What share of Te replaced by S gives Cd3HgTe4 (Cm) a formation energy of -0.4011 eV/atom, within 0.0100 eV/atom? PBEsol calculations in Quantum ESPRESSO provide the answer. The choice is limited to 0, 25, 50, 75 and 100 %, since runs are possible only there.

At 0 %, the first run gives -0.3003 eV/atom.

At the first setting, which lies at one end of those available, the value is too high. It follows that the next candidate is 50 %. This run gives -0.3592 eV/atom.

By a straight line through the last two points the target lies at about 86 %. The run at 75 %, nearest to it, gives -0.4282 eV/atom.

The search ends without a match. Settings 50 % and 75 % are neighbours whose results enclose -0.4011 eV/atom, yet both miss the tolerance. The best available is 75 % (-0.4282 eV/atom), and interpolating between the two gives about 65 %.